The mean nearest-neighbour distance of Al6CuRu2 (C2/m) should come to 2.5421 Å (tolerance 0.0040 Å). The pressure is varied, and each setting is calculated with PBEsol in GPAW. Runs can be done only at 0, 2.5, 5 and 10 GPa.

Starting at 0 GPa, the calculation gives 2.5809 Å. So far the value is too high. Known from physics: pressure usually brings the atoms closer together. Next run uses 5 GPa and gives 2.5553 Å. Drawing a straight line through the two latest results points to roughly 7.6 GPa. At 10 GPa, the nearest setting, the value is 2.5332 Å. Between 5 GPa and 10 GPa the result passes 2.5421 Å, yet both miss the tolerance. There is no setting in between. Best available: 10 GPa, giving 2.5332 Å. By a straight line between the two, the target would be reached at roughly 8.0 GPa.

In the order they were carried out, the runs were as follows.

```
pressure (GPa)  mean nearest-neighbour distance (Å)
0                                            2.5809
5                                            2.5553
10                                           2.5332
```